Minimum direct gap of BC2N (P222_1) as a function of strain along [001] under uniaxial stress

The objective is a minimum direct gap of 2.230 eV for BC2N (P222_1), to within 0.007 eV, by adjusting the strain along [001] under uniaxial stress. Each run is an LDA calculation in SIESTA. The calculations were performed on structures that had been relaxed beforehand with PBEsol. Calculations are available only at the following settings: -1, 0, +1 and +2 %.

At 0 %, the initial run gives 2.132 eV.

The value is too low, and one run alone does not indicate the direction of change. A second run at +1 % gives 2.226 eV.

The result agrees with the target of 2.230 eV within the tolerance, so no further runs are needed.